## Selecting from crystals of two elements by minimum optical phonon frequency

We now ask which of 11 crystals of two elements has a minimum optical phonon frequency of 81.14 cm⁻¹, within 4.00 cm⁻¹, calculating the minimum optical phonon frequency for one candidate at a time with PBE in VASP.

The table below gives the bulk modulus of every candidate, taken from earlier calculations.

| candidate | bulk modulus (GPa) |
|---|---|
| MgTe (wurtzite) | 34.15 |
| NiAg3 (Cu3Au type) | 108.12 |
| AgSe3 (Im-3m) | 69.66 |
| TaTe4 (P4/mcc) | 33.26 |
| AlIn (P4/mmm) | 47.45 |
| MgAg3 (Cu3Au type) | 78.02 |
| MoSi2 (I4/mmm) | 205.31 |
| Ge3N4 (I-43d) | 178.88 |
| GeSn (NiAs type) | 47.47 |
| LaPb3 (Cu3Au type) | 47.43 |
| TaMo (Cmmm) | 226.16 |

Within crystals of two elements, earlier results show that a higher minimum optical phonon frequency is mostly found together with a higher bulk modulus, and we let this guide the choice.

Beginning with MgTe, we find a minimum optical phonon frequency of 39.32 cm⁻¹. To raise the result, a candidate with a higher bulk modulus is selected: MgAg3 (78.02 GPa), giving 96.01 cm⁻¹. The straight line through the two most recent results reaches the target at a bulk modulus of about 66.51 GPa. Choosing the nearest remaining crystal, AgSe3 with 69.66 GPa, we find 80.34 cm⁻¹. That falls within the tolerance, so the search ends here with this crystal after three runs.